Tuning the minimum direct gap of BaSrZr2O6 (Pmm2) by strain along [100] under uniaxial stress

Using GPAW with HSE06@PBE, we searched for the strain along [100] under uniaxial stress that brought the minimum direct gap of BaSrZr2O6 (Pmm2) to 5.550 eV, within a tolerance of 0.007 eV. The geometries were taken from an earlier relaxation with PBEsol. Only the settings -3, -2, -1 and 0 % were available for the calculations.

The first run, at 0 %, gave 5.451 eV.

An extreme setting was used first, and its result was too low. This left settings on one side only. Of these, -1 % was calculated next, with a result of 5.497 eV.

Drawing a straight line through the last two points gave an estimate of about -2.2 %. The nearest available setting was -2 %, which gave 5.551 eV.

The target of 5.550 eV was thus met within the tolerance, and no further runs were made.